**Selecting from crystals that contain magnesium by their bulk moduli**

Among 14 crystals that contain magnesium, we look for one whose bulk modulus comes to 134.27 GPa, allowing 5.00 GPa. The bulk modulus is obtained with MACE-MPA-0 in MACE, candidate by candidate.

Values of the mean nearest-neighbour distance, known from earlier calculations, are available for all candidates and are gathered below.

| candidate | mean nearest-neighbour distance (Å) |
|---|---|
| MgNi2Sn (Heusler) | 2.67 |
| MgHfO3 (R3c) | 2.05 |
| CaMgH4 (P2_1/m) | 2.04 |
| MgCu2SiO4 (P-3m1) | 1.86 |
| Mg8Te3Se2S3 (Pm) | 2.58 |
| MgCl2 (I-42d) | 2.37 |
| Mg3ZnCd2O6 (P1) | 2.02 |
| MgZn2Cd2S5 (R3m) | 2.43 |
| MgBeO2 (Cm) | 1.75 |
| Mg3CdO4 (P-43m) | 2.03 |
| MgAl4HgO8 (F-43m) | 1.97 |
| MgSnPb2Te4 (P2/m) | 3.14 |
| Mg2GaIn3O8 (R-3m) | 2.06 |
| MgSc4ZnS8 (F-43m) | 2.47 |

Within crystals that contain magnesium, earlier results show the bulk modulus mostly falling as the mean nearest-neighbour distance rises, so that a larger mean nearest-neighbour distance points to a lower bulk modulus. This guides the selection.

1. The first candidate is MgSc4ZnS8, whose bulk modulus comes out at 71.08 GPa.
2. Being too low, the value points to a smaller mean nearest-neighbour distance. Accordingly, Mg3CdO4 (2.03 Å) is calculated next, giving 94.12 GPa.
3. With the last value too low, MgBeO2 is taken next, as its mean nearest-neighbour distance (1.75 Å) is smaller. The calculation yields 144.85 GPa.
4. Drawing a straight line through the last two points, one expects the target at a mean nearest-neighbour distance of roughly 1.81 Å. The nearest remaining crystal is MgCu2SiO4, with 1.86 Å, which yields 136.53 GPa.

That matches the target of 134.27 GPa within the tolerance, so this is the crystal that was looked for.